Searching crystals that contain vanadium for a target volume per atom

The question is which of 8 crystals that contain vanadium has a volume per atom of 11.688 Å³, within 0.100 Å³. The volume per atom is calculated with AM05 in VASP, one candidate at a time.

The table below gives the known mean atomic mass of every candidate.

| candidate | mean atomic mass (u) |
|---|---|
| TaVCN (R3m) | 64.5 |
| V6FeGe (Pm-3) | 54.3 |
| V3Cr (Fm-3m) | 51.2 |
| LuScV2O8 (I-4m2) | 37.5 |
| VO2 (rutile) | 27.6 |
| MgVN2 (P6_3/mmc) | 25.8 |
| V3Pd (Cu3Au type) | 64.8 |
| V6RuGe (Pm-3) | 59.9 |

Among crystals that contain vanadium, a higher mean atomic mass usually goes with a larger volume per atom. The search uses this to pick the next candidate. First, VO2 is calculated. It gives 9.703 Å³. The last result is too low. A higher mean atomic mass should help, so V3Cr (51.2 u) is calculated. It gives 12.376 Å³. This is too high. So a crystal with a lower mean atomic mass is next: LuScV2O8, with 37.5 u. It gives 12.293 Å³. The search ends here without a match. Based on the results so far and the rule that guided the search, the wanted crystal should have a mean atomic mass between 27.6 u and 37.5 u. None of the untried candidates falls in that range. The closest result was that of LuScV2O8, at 12.293 Å³.